Which number of layers gives CdCl2 (R-3m) an electron affinity of 4.26 eV within 0.02 eV? Calculations with PBE+D3(BJ) in Quantum ESPRESSO 7.5 answer this. Only 1, 2, 3 and 4 layers can be used as settings for the runs.

A first calculation at 1 layer returns 3.99 eV. Too low a value from the first run, made at the outermost setting, leaves one side to search. Running 2 layers next yields 4.19 eV. The direction is right, so the search continues further, to 3 layers, and obtains 4.27 eV. This is within the tolerance, so the search ends after three runs.